Looking through crystals that contain tantalum for a given formation energy

Which of these 10 crystals that contain tantalum has a formation energy of -1.1236 eV/atom, within 0.0700 eV/atom? I answered this with PBE+D3(BJ) calculations in VASP, one candidate after another. Each candidate is listed with its mean atomic mass, known beforehand.

```
candidate	mean atomic mass (u)
TaNb3S8 (P3m1)	59.7
TaAsF8 (Cmmm)	40.8
TaNb3Br4N4 (P3m1)	69.6
Ta2NbMoSe8 (Imm2)	98.5
TaSbS4 (Cm)	71.8
TaSe2 (R-3m)	113.0
TaSbBr (P3m1)	127.5
TaSbC2 (R3m)	81.7
TaAlO4 (P-6m2)	45.3
TaNbW2Se7S (Pm)	102.2
```

Among crystals that contain tantalum, a higher mean atomic mass has mostly gone with a higher formation energy in earlier results, so I let that guide which candidate to try.

The first candidate is TaAlO4, and its formation energy comes out as -2.0162 eV/atom. The value falls short, so the next candidate is TaSbS4, with the higher mean atomic mass of 71.8 u. I get -0.5928 eV/atom. Drawing a straight line through the two most recent results, the target corresponds to a mean atomic mass of roughly 61.9 u. Of the candidates left, TaNb3S8 (59.7 u) is nearest, and its result is -1.1684 eV/atom. So this is the one, found after three runs.